Determination of the biaxial strain in the (001) plane at which LiGa2AgS4 (I-42m) attains a specified band gap

The task is to find the biaxial strain in the (001) plane at which LiGa2AgS4 (I-42m) has a band gap of 1.49 eV, to within 0.01 eV. The answer is sought through PBEsol+D3 calculations in SIESTA. Structural relaxation had been carried out earlier with PBEsol. Results can be obtained at -1.2, 0, +1.2 and +2.4 % and at no other setting.

At 0 %, the starting point, the result is 1.57 eV. The value exceeds the target. As one run does not reveal the direction, +2.4 % is tried next, giving 1.39 eV.

Drawing a straight line through the two latest results gives roughly +1.1 %. The run is made at +1.2 %, the nearest available, and returns 1.49 eV. That result lies within the tolerance, and the search is complete.